How the strain along [010] under uniaxial stress sets the transverse strain of GaInN2 (Pmc2_1)

Here we want to know what strain along [010] under uniaxial stress brings the transverse strain of GaInN2 (Pmc2_1) to 0.45 %, within a tolerance of 0.04 %. Each step is a calculation with PET-MAD-S 1.6 using UPET. Keep in mind that runs can only be done at the following settings: -1.5, -0.75, +0.75 and +1.5 %.

To begin, a run at +0.75 % yields −0.21 %.

So far the value is too low. Since a crystal that is stretched in one direction usually shrinks across it, the next setting should lie on the side this points to, so we try −1.5 %. It gives 0.43 %.

This result is close enough to the target of 0.45 %, and the search stops here after two runs.